**Screening of films that contain sulfur for a target electron affinity**

Using SIESTA and PBEsol, the electron affinity of 10 films that contain sulfur is calculated one candidate at a time until a value of 3.55 eV within 0.09 eV is found. The calculations were performed on structures relaxed in advance with r2SCAN. Listed below is the band gap of every candidate, as known from earlier calculations.

```
candidate       crystal structure    film  band gap (eV)
Zn5TeSeS3(010)               Imm2   3.9 Å           2.23
BaSnS2(010)                P2_1/c  18.1 Å           1.84
SrSnS2(010)                P2_1/c  11.7 Å           1.62
CdHgTeS(11-20)                R3m   8.9 Å           1.27
Cu2S(001)                P4_32_12  13.0 Å           1.05
CdBiS2Br(100)                C2/m  19.9 Å           0.79
MgPbSeS(11-20)              P-6m2   7.9 Å           1.65
LaSO(110)                    Cmce  13.4 Å           1.73
Pb2SeS(100)                P4/nmm   6.4 Å           0.73
Cu2GeS3(100)                 Imm2   7.5 Å           0.30
```

A trend is known from earlier results for films that contain sulfur: a larger band gap mostly goes with a smaller electron affinity. It is applied here to guide the choice.

The electron affinity of SrSnS2(010), taken first, comes out as 2.22 eV. As the last value lies below the target, CdBiS2Br(100), with a smaller band gap of 0.79 eV, follows. It yields 4.14 eV. A straight line through the last two results puts the target at a band gap of about 1.05 eV. Of the remaining candidates, Cu2S(001) comes nearest (1.05 eV) and gives 3.56 eV. The target of 3.55 eV is met, so this is the crystal that was looked for.